## Finding the biaxial strain in the (001) plane that gives a target minimum direct gap for Ba2HfTiO6 (P4/mmm)

The aim is the biaxial strain in the (001) plane at which Ba2HfTiO6 (P4/mmm) has a minimum direct gap of 1.90 eV (tolerance 0.01 eV). Runs were done with PBEsol in VASP 6.6.1. The setting can only take the values 0, +1, +2 and +3 %.

I began at 0 % and got 1.96 eV.

Too high at the extreme setting means the remaining settings are all on one side. The next run uses +1 % and returns 1.94 eV.

A straight-line estimate through the last two runs gives about +3.0 %. Running the nearest setting, +3 %, yields 1.87 eV.

Fitting a line through the last two results puts the target near +2.1 %. I ran the nearest setting, +2 %: 1.91 eV.

The target was 1.90 eV, and this result is within the tolerance, which ends the search.